We want the biaxial strain in the (001) plane at which Sc2Te3 (C2/c) has a volume per atom of 25.95 Å³, to within 0.05 Å³. To find it we run PBEsol in VASP at several settings. The setup allows runs at 0, +1, +2 and +3 % and at nothing in between.

Our first setting is 0 %. It gives 25.28 Å³. The current result is too low. It helps to recall that stretching a crystal usually gives it more volume. Following that, we moved to +1 %, with a result of 25.62 Å³. Fitting a straight line to the last two runs gives an estimate of about +2.0 %. We take +2 %, as close as we can get, and obtain 25.96 Å³. This is close enough to the target of 25.95 Å³, and the search stops after three runs.